The task is to find the share of Te replaced by S at which Cd4Te3Se (Amm2) has a mean nearest-neighbour distance of 2.589 Å. A deviation of 0.009 Å is allowed. Each run is a calculation with r2SCAN, done in VASP 6.6.1. The runs can be done at 0, 33.3, 66.7 and 100 %. No other settings are possible.

Start with 0 %. The calculation returns 2.752 Å. Step 2. The value from the first run is too high. That run used an end setting, so all remaining settings lie on one side of it. We take 66.7 % next. The result is 2.607 Å. This is closer, but the target is not yet reached. We go further, to 100 %. There we get 2.560 Å. The settings 66.7 % and 100 % are neighbours. The target 2.589 Å lies between their results, but neither result is within the tolerance. The closest is 66.7 %, with 2.607 Å. A straight line between the two results reaches the target at about 79 %.

The next table sums up every run described above. The order is the order of the runs.

| share replaced (%) | mean nearest-neighbour distance (Å) |
|---|---|
| 0 | 2.752 |
| 66.7 | 2.607 |
| 100 | 2.560 |